Selecting from crystals of three elements by mean nearest-neighbour distance

Among 10 crystals of three elements, we look for a mean nearest-neighbour distance of 1.9853 Å, allowing 0.0300 Å. Candidates are calculated one after another with MACE-MPA-0+D3(BJ) in MACE. The mean atomic mass is already known for each candidate and is listed below.

| candidate | structure | mean atomic mass (u) |
|---|---|---|
| AlBiO3 | R-3 | 56.8 |
| Bi2Sb4Te9 | Cm | 136.9 |
| SiSn3O8 | Cmmm | 42.7 |
| BiSbS3 | R3m | 85.4 |
| SnSeS | P1 | 76.6 |
| HfTi2O6 | I4/mmm | 41.1 |
| ScInO3 | R-3c | 41.6 |
| Cd4Te3S | P-43m | 108.1 |
| SiGe3C4 | P-43m | 36.8 |
| In8As7P | I-42m | 92.1 |

In earlier results for crystals of three elements, candidates with a higher mean atomic mass were mostly those with a larger mean nearest-neighbour distance. This informs which one we try next.

1. The first result, for Bi2Sb4Te9, is 3.0462 Å.
2. The result is above the target. Next is AlBiO3, with a lower mean atomic mass of 56.8 u, giving 1.9470 Å.
3. The value is too low, and SnSeS, having a higher mean atomic mass of 76.6 u, is therefore examined. It gives 2.6160 Å.

The search closes here with no crystal found. Based on the results and the search rule, the wanted crystal should have a mean atomic mass between 56.8 u and 76.6 u. No remaining candidate lies there, and the nearest value came from AlBiO3, with 1.9470 Å.